Which of 11 crystals that contain iodine has a bulk modulus of 128 GPa, within 1 GPa? The bulk modulus is calculated for one candidate at a time, with PET-OMAD-S in UPET. The volume per atom of each candidate is known from earlier calculations and is listed in the following table.

\begin{tabular}{lrr}
\hline
candidate & structure & volume per atom (Å³) \\
\hline
Cu2HgI4 & I-42m & 31.88 \\
CuAg3I4 & P-43m & 31.76 \\
Cs2AgSbI6 & P4/mmm & 42.12 \\
CsAg2I3 & Cmcm & 38.84 \\
KNa3I4 & Pm-3m & 35.87 \\
NaCaI3 & Pnma & 38.03 \\
CsI & rock salt & 55.55 \\
Ti2IN & P-6m2 & 14.95 \\
Sn2SbI & P-6m2 & 32.69 \\
Cs2YAgI6 & P4/mmm & 43.11 \\
Cs3KI2Cl2 & I4/mmm & 46.94 \\
\hline
\end{tabular}

Since earlier results for crystals that contain iodine show that a larger volume per atom mostly comes with a lower bulk modulus, the candidates are chosen with this in mind. The calculation for Cs2YAgI6, the first candidate, yields 15 GPa. The value is below the target, which points to a smaller volume per atom. Accordingly, Ti2IN (volume per atom 14.95 Å³) is calculated and gives 128 GPa. The result falls within the tolerance, and the search among the crystals stops here after two runs.